The task is to find, among 10 crystals of space group Pm-3m, a crystal whose longitudinal speed of sound is 3.7 km/s within 0.2 km/s. Each candidate is calculated in turn with PBEsol, using VASP 6.6.1.

Table: volume per atom for each candidate, taken from earlier calculations.

\begin{tabular}{lr}
\hline
candidate & volume per atom (Å³) \\
\hline
SrPb3Te4 & 34.20 \\
Ca3BiN & 22.81 \\
Mg8Si3Ge & 21.16 \\
Ba3PbTe4 & 39.97 \\
Mg4SeO3 & 12.54 \\
RbK3Cl4 & 31.76 \\
Ba3SrS4 & 30.60 \\
K4H3F & 20.78 \\
Ca3SbCl3 & 29.17 \\
Na3AgO & 19.44 \\
\hline
\end{tabular}

Among crystals of space group Pm-3m, a larger volume per atom mostly goes with a lower longitudinal speed of sound, as earlier results show. The search uses this to pick candidates.

1. For the first candidate, K4H3F, the result is 4.5 km/s.
2. The result is too high. With a larger volume per atom of 22.81 Å³, Ca3BiN is next and gives 5.0 km/s.
3. The step to Ca3BiN went the wrong way, contrary to the rule of thumb. The volume per atom is only part of the picture. As the last value lies above the target, Ca3SbCl3, with a larger volume per atom of 29.17 Å³, follows. It yields 4.8 km/s.
4. The value exceeds the target. A crystal with a larger volume per atom is next, SrPb3Te4 with 34.20 Å³, and it gives 3.1 km/s.
5. A straight line through the last two results puts the target at a volume per atom of about 32.42 Å³. Of the remaining candidates, RbK3Cl4 comes nearest, at 31.76 Å³, and gives 3.7 km/s.

Its value matches the target of 3.7 km/s within the tolerance, so this is the crystal we were looking for.